## Search among films with (110) faces for a given minimum direct gap

I am looking for a crystal among 11 films with (110) faces whose minimum direct gap is 4.484 eV, give or take 0.100 eV. Each candidate is calculated separately with r2SCAN in the unnamed code. The candidates and their mean nearest-neighbour distances, taken from earlier calculations, are listed below.

| candidate | crystal structure | film | mean nearest-neighbour distance (Å) |
|---|---|---|---|
| SiS2(110) | I-42d | 9.7 Å | 2.080 |
| Th5Si5Se4O16(110) | – | 13 Å, Se at the surface | 1.846 |
| GaInP2(110) | Pmn2_1 | 7.1 Å | 2.421 |
| LaSO(110) | Cmce | 5.4 Å | 2.155 |
| SnSeS(110) | Imma | 5.3 Å | 2.521 |
| BaSrBiCl(110) | P4/mmm | 9.9 Å | 3.279 |
| Bi2SeO6(110) | Ccce | 10.7 Å | 1.887 |
| AuSbTe(110) | C2/c | 4.2 Å | 2.696 |
| YTaO4(110) | C2/c | 9.5 Å | 1.953 |
| CuCl(110) | zinc blende | 7.5 Å | 2.223 |
| SiO2(110) | rutile | 8.9 Å | 1.728 |

Earlier results for films with (110) faces show that those with a larger mean nearest-neighbour distance mostly have a smaller minimum direct gap. This relation guides the choice among the candidates.

I began with Th5Si5Se4O16(110). Its minimum direct gap comes out as 1.998 eV. The value lies below the target, which points to a smaller mean nearest-neighbour distance. The next candidate is SiO2(110), with 1.728 Å, and it yields 4.450 eV. This crystal meets the criterion, so I stopped after two runs.